**Searching films with (100) faces for a target ionisation energy**

This search covers 15 films with (100) faces. The goal is an ionisation energy of 8.460 eV, within 0.200 eV. Each candidate is calculated in turn with PBE in VASP 6.6.1. The structures used here come from an earlier relaxation with LDA. The table below lists the band gap of each candidate. These values come from earlier calculations.

| candidate | crystal structure | film | band gap (eV) |
|---|---|---|---|
| RbGaClF3(100) | – | 7 Å, Cl at the surface | 5.21 |
| Li2LuCl5(100) | I4/m | 4.0 Å | 2.01 |
| Cs2TiIBrCl4(100) | I4mm | 7.4 Å | 1.58 |
| Ga3InO6(100) | – | 12 Å, In at the surface | 2.32 |
| ZnO(100) | P4_2/mnm | 11.1 Å | 1.04 |
| RbGaHF3(100) | – | 7 Å, H at the surface | 6.04 |
| LiZrSiP(100) | P4/nmm | 3.5 Å | 0.38 |
| RbGaBrF3(100) | – | 7 Å, Br at the surface | 4.27 |
| AlGaO3(100) | C2/m | 11.5 Å | 3.34 |
| RbGaF4(100) | – | 7 Å, F at the surface | 5.55 |
| Ga3AsP2(100) | I-4m2 | 7.7 Å | 1.02 |
| BaZrGe2(100) | Pmn2_1 | 3.9 Å | 0.16 |
| Ga2S3(100) | Imm2 | 12.6 Å | 1.97 |
| ZnHg4Te5(100) | Imm2 | 4.5 Å | 1.50 |
| BeGaAgS3(100) | P-1 | 14.6 Å | 0.91 |

Earlier results for films with (100) faces show a trend. Those with a larger band gap mostly have a higher ionisation energy. This trend guides the choice of candidates. The first crystal tried is RbGaBrF3(100), with an ionisation energy of 6.993 eV. The last result is too low. A larger band gap should help, so RbGaF4(100) (5.55 eV) is calculated. It gives 8.537 eV. This matches the target of 8.460 eV within the tolerance. The search ends with this crystal.